Which of 11 crystals of three elements has a maximum zone-centre phonon frequency without LO shift of 308.86 cm⁻¹, within 20.00 cm⁻¹? To find out, the maximum zone-centre phonon frequency without LO shift is calculated for one candidate at a time with PET-OMAD-S in UPET 0.3.1. The mean nearest-neighbour distance of every candidate is already known from earlier calculations, as the following table shows.

| candidate | mean nearest-neighbour distance (Å) |
|---|---|
| Hg4TeSe3 (P-43m) | 2.6854 |
| Al3In2P5 (R3m) | 2.4091 |
| TaNbSi (Fmmm) | 2.6018 |
| BaLiAs (P-6m2) | 2.8739 |
| Si3Ge7C2 (Cm) | 2.1876 |
| Pb2SeS (P3m1) | 2.9152 |
| Ta4C3N (Pm-3m) | 2.2119 |
| BaAuSb (P6_3/mmc) | 3.0219 |
| Al2CuRu (P4/mmm) | 2.5596 |
| TaNb2N3 (R32) | 2.2118 |
| VWN2 (Pmm2) | 2.1050 |

In earlier results for crystals of three elements, a larger mean nearest-neighbour distance has mostly been accompanied by a lower maximum zone-centre phonon frequency without LO shift. We use this trend to decide which of the candidates to examine.

We start with Ta4C3N, for which the calculation gives 634.55 cm⁻¹.

Since the value lies above the target, we turn to a crystal with a larger mean nearest-neighbour distance, namely Hg4TeSe3 with 2.6854 Å, and obtain 161.34 cm⁻¹.

A linear estimate from the last two results places the target at a mean nearest-neighbour distance of roughly 2.5378 Å. Among those left, Al2CuRu, with 2.5596 Å, is nearest, and its result is 407.24 cm⁻¹.

From the last two points, a straight line reaches the target at a mean nearest-neighbour distance of about 2.6099 Å. We therefore calculate TaNbSi, whose mean nearest-neighbour distance of 2.6018 Å is closest, and obtain 381.12 cm⁻¹.

At this point the search comes to an end without finding the crystal it was after. Both the guiding rule and the earlier results indicate a mean nearest-neighbour distance between 2.6018 Å and 2.6854 Å, but among the candidates not yet tried there is none whose mean nearest-neighbour distance lies between these bounds. The closest of the computed values was that of TaNbSi, namely 381.12 cm⁻¹.